Which biaxial strain in its plane brings the maximum zone-centre phonon frequency without LO shift of MoS2 (single layer) to 451 cm⁻¹, within 1 cm⁻¹? PBE calculations in Quantum ESPRESSO give the answer. Calculations can be done at 0, +1.5, +3 and +4.5 % and at no other settings.

The search starts at 0 %, which gives 459 cm⁻¹. Because the first run already sits at the end of the available range and its result is too high, the search continues on the one remaining side with +1.5 %, which yields 451 cm⁻¹. With this result inside the tolerance, the search is complete.